### Determination of the strain along [1-100] under uniaxial stress that yields a target density in SiSnC2 (P3m1)

The aim is to identify the strain along [1-100] under uniaxial stress for which SiSnC2 (P3m1) exhibits a density of 5.38 g/cm³ within 0.01 g/cm³. The calculations employ PBEsol as implemented in VASP. Calculations could be carried out only at -3, -1.5, 0, +1.5 and +3 %.

We begin at 0 %, which gives 5.43 g/cm³.
The current value is too high. As stretching a crystal usually lowers its density, the appropriate next setting is +1.5 %, for which the calculation returned 5.38 g/cm³.
This falls within the tolerance, and the search is accordingly concluded.